Which of 15 crystals of space group R3m that contain nitrogen has an elastic constant C33 of 41.75 GPa, within 10.00 GPa? The elastic constant C33 is calculated with PET-OMat-S in UPET 0.3.1, one candidate at a time.

The formation energy of every candidate is known from previous calculations. Here they are.

```
candidate,formation energy (eV/atom)
Y2Sc4GaN7,-1.5866
AlInSbN,-0.0171
ZnCdIN,0.1870
GaAlN2,-0.9750
In2B2SbAsN2,0.0105
In4As2PN,-0.0167
GaIn4As3N2,0.1306
B4As2PN,0.0165
Al3CoN,-0.1624
TaNb2VN4,-0.9516
Al4GaN5,-1.2557
NaTiIN,-0.7316
Nb4MoCN4,-0.6950
Zr2Hf2CN3,-1.6317
NbVSiN,-0.6300
```

Past calculations on crystals of space group R3m that contain nitrogen point to a trend. A higher formation energy mostly comes with a lower elastic constant C33. This guides the choice of candidates.

Starting with In4As2PN, we get 117.69 GPa. The result is too high. The next pick is ZnCdIN, with a higher formation energy of 0.1870 eV/atom. It returns 36.03 GPa. ZnCdIN meets the target with 36.03 GPa. That took two runs.